This section determines, by calculation with HSE06 in VASP, the biaxial strain in the (110) plane that gives YN (rock salt) a strain normal to the plane of −0.403 % to within 0.080 %. At settings other than -1.6, -0.8, +0.8 and +1.6 %, no runs could be done.

The search begins at −1.6 %, where the result is 0.811 %. It is known that a crystal that is stretched in a plane usually gets thinner across it. With the current value too high, the search therefore moves to −0.8 %, where the result is 0.394 %.

A straight line fitted through the two latest points meets the target near +0.73 %. The closest setting available, +0.8 %, yields −0.373 %. With −0.373 % at +0.8 %, the target of −0.403 % is met.

For reference, the complete sequence of runs is given below.

\begin{tabular}{lr}
\hline
strain (\%) & normal strain (\%) \\
\hline
-1.6 & 0.811 \\
-0.8 & 0.394 \\
0.8 & -0.373 \\
\hline
\end{tabular}